### The share of Y replaced by Lu at which YCd (CsCl type) attains a prescribed lattice parameter a

The share of Y replaced by Lu is varied until the lattice parameter a of YCd (CsCl type) lies within 0.006 Å of 5.193 Å. The lattice parameter a is obtained with PET-OMat-S in UPET. Only the settings 0, 33.3, 66.7 and 100 % are available for calculation.

A first calculation at 33.3 % gives 5.268 Å.
Too high a value results. A second run at 100 % is made to find the direction and gives 5.193 Å.
This is within the tolerance. The search is complete.